## Which pressure gives HfB2 (P6/mmm) the basal-plane Drude plasma energy we want

What pressure puts the basal-plane Drude plasma energy of HfB2 (P6/mmm) at 5.020 eV? Within 0.009 eV is good enough. We try settings one by one with PBEsol in VASP. The choices are 0, 4, 8, 12 and 16 GPa. Those are the only settings we can run.

First run: 0 GPa. Result: 4.835 eV. The first run used the extreme setting. Its value came out too low. That leaves one direction. We try 8 GPa and get 4.931 eV. A linear estimate from the last two runs says about 15.4 GPa. Closest available is 16 GPa. It gives 5.018 eV. That is close enough to 5.020 eV. The search is done after three runs.